# The search for a specified change in volume per atom among point defects in crystals that contain niobium

The task is to find, among 12 point defects in crystals that contain niobium, a crystal whose change in volume per atom is 5.636 %, with a tolerance of 0.200 %. Each candidate is calculated in turn using CHGNet 0.3.0 in the chgnet package. Previous calculations provide the distance to the site's neighbours of each candidate, and the table below gathers them together.

```
candidate  crystal structure                      defect  mean distance to neighbours (Å)
Nb3Ge                  Pm-3n                      25% Bi                           3.0210
Ti3NbN4                 R-3m  Hf-doped, cell of 32 atoms                           2.2104
NbAlPb2O6               Pmm2                     8.33% N                           2.0737
LiNbO3                   R3c                    12.5% Si                           1.8366
ScNbPb2O6               Amm2                     16.7% N                           2.2234
Nb2InC              P6_3/mmc  Ti-doped, cell of 32 atoms                           2.1082
LiNbO2              P6_3/mmc                    12.5% Na                           2.2461
KNbO3                   Amm2                     16.7% S                           2.4928
NbGeC2                  P3m1                      25% Ta                           2.0970
TaNbAsP                 Imm2  Hf-doped, cell of 36 atoms                           2.6473
HfNbCN                P4/mmm                       25% P                           2.4490
NbSi2BiO8              I-4m2   B-doped, cell of 36 atoms                           1.7178
```

The choice is guided by earlier results for point defects in crystals that contain niobium, in which those with a larger distance to the site's neighbours mostly have a larger change in volume per atom as well.

For the first candidate, KNbO3 with 16.7% S, the change in volume per atom comes out at 13.396 %. The result is above the target. We therefore move to a smaller distance to the site's neighbours and take B-doped NbSi2BiO8 (1.7178 Å), which gives −0.577 %. From the last two results, a straight line suggests a distance to the site's neighbours of about 2.0624 Å. The remaining candidate closest to this is NbAlPb2O6 with 8.33% N (2.0737 Å), giving 0.891 %. That is too low, so the next candidate is a crystal with a larger distance to the site's neighbours: HfNbCN with 25% P, whose distance to the site's neighbours is 2.4490 Å. It gives 5.501 %. This is the crystal that was sought, so the search stops after four runs.